This section locates, by r2SCAN calculations in GPAW, the biaxial strain in the (001) plane for which the density of PdH (rock salt) equals 10.228 g/cm³ within 0.004 g/cm³. Calculations are available only at -0.8, 0, +0.8 and +1.6 %.

The first run, at 0 %, gives 10.250 g/cm³.
The value so far is too high. Since stretching a crystal usually lowers its density, the next run used +1.6 %, which gave 10.197 g/cm³.
A straight line through the last two runs reaches the target at about +0.66 %. The nearest available setting, +0.8 %, gives 10.226 g/cm³.
This value falls within the tolerance, and no further runs are needed.